# Biaxial strain in the (001) plane needed for a given band gap in Mo4TeSe7 (Pm)

Which biaxial strain in the (001) plane gives Mo4TeSe7 (Pm) a band gap of 0.26 eV, within 0.02 eV? Runs with PBE+D3(BJ) in GPAW settle it. The search is limited to 0, +1.5, +3 and +4.5 %, as runs at other settings are not possible.

The first run, at +3 %, gives 0.48 eV. The result is too high, and a single run cannot tell which way to move. At +1.5 % it is 0.62 eV. A linear estimate from the last two runs puts the target near +5.4 %. The closest setting, +4.5 %, gives 0.27 eV. This is within the tolerance of the target, so the search ends.